Pressure needed for a chosen mean nearest-neighbour distance in Al (fcc)

The aim here is to find the pressure at which Al (fcc) has a mean nearest-neighbour distance of 2.7087 Å, to within 0.0060 Å. The runs were done with revTPSS in VASP. Calculations are available only at the following settings: 0, 4, 8, 12 and 16 GPa.

The first run, at 0 GPa, gives 2.8323 Å. The value so far is too high. Since pressure usually brings the atoms closer together, the next setting to try is 8 GPa, which gives 2.7604 Å.

A straight-line estimate through the last two runs lands at about 13.8 GPa. Since 12 GPa is the nearest available setting, that was run next, giving 2.7320 Å. From the last two runs, a linear estimate places the target at about 15.3 GPa. At 16 GPa, the closest available setting, the result is 2.7067 Å. That is close enough to the target of 2.7087 Å, and the search ends.